The task is to find which of 10 crystals of space group Pm-3m has a density of 7.24 g/cm³, within 0.20 g/cm³. The density is calculated for one candidate at a time with PBE in the unnamed plane-wave code. The mean atomic mass of each candidate is already known and is listed below.

| candidate | mean atomic mass (u) |
|---|---|
| Al | 26.98 |
| Ti3Ge2 | 57.77 |
| Ba2C3 | 62.14 |
| CaB6 | 14.99 |
| PdPt3Si | 143.95 |
| Cu3O2 | 44.53 |
| La3Al4As | 74.95 |
| LaB6 | 29.11 |
| Zr3TaZn | 104.00 |
| Mg3TiN3 | 23.26 |

The selection uses a trend from earlier results for crystals of space group Pm-3m: where the mean atomic mass is higher, the density is mostly higher.

The first candidate is LaB6. Its density comes out as 4.72 g/cm³. Too low. Moving to a higher mean atomic mass, the next run is La3Al4As (mean atomic mass 74.95 u), with a result of 4.16 g/cm³. La3Al4As moved the result away from the target. The mean atomic mass is evidently an incomplete guide, and the search continues. Since the value is below the target, PdPt3Si is chosen next for its higher mean atomic mass of 143.95 u. It yields 10.69 g/cm³. A straight line through the last two results puts the target at a mean atomic mass of about 107.50 u. Of the remaining candidates, Zr3TaZn comes nearest (104.00 u), and it gives 7.32 g/cm³. This crystal is the one sought, and the search ends.